Runs in Quantum ESPRESSO with LDA are used to find the biaxial strain in the (001) plane at which the volume per atom of ZrTiSe4 (I-4m2) comes to 23.71 Å³, to within 0.08 Å³. The available settings are 0, +1.5, +3 and +4.5 %, and no others.

Starting at 0 %, the value comes out at 22.65 Å³. +3 % is tried next because the value so far is too low and stretching a crystal usually gives it more volume. The result is 23.52 Å³. The last step went the right way but not far enough. Next is +4.5 %, which gives 23.92 Å³. Closest result: +3 %, at 23.52 Å³. It is still outside the tolerance. The target of 23.71 Å³ falls between the results for the neighbouring settings +3 % and +4.5 %, and a straight line between them reaches it at about +3.7 %. No setting fits.